The goal is a volume per atom of 31.592 Å³, within 0.030 Å³, for Zn2Cd4Te5Se (Pmm2), and the setting we vary is the biaxial strain in the (010) plane. All runs use SevenNet-0+D3(BJ) in SevenNet. The calculations can only be carried out at 0, +0.8, +1.6 and +2.4 %, so the answer has to come from among these settings.

The first run, at 0 %, gives 31.373 Å³. Our current value is too low. Physics points the way here: stretching a crystal usually gives it more volume. Following that, we moved to +0.8 % and obtained 31.588 Å³. The result is within the tolerance, which completes the search after two runs.